For ZrS3 (P2_1/m), the goal is a minimum direct gap of 1.02 eV within 0.01 eV, and the biaxial strain in the (001) plane that gives it is sought through rVV10 calculations in the unnamed plane-wave code. The available settings were limited to -2, -1, 0, +1 and +2 %.

Starting at -1 %, the calculation gives 1.16 eV. The result lies above the target. To find out which way to move, the next run is made at +1 %, which gives 1.28 eV. Moving the wrong way, the value drifted from the target, so the search turns to -2 %, which gives 1.02 eV. That result lies close enough to 1.02 eV, so no further run is needed.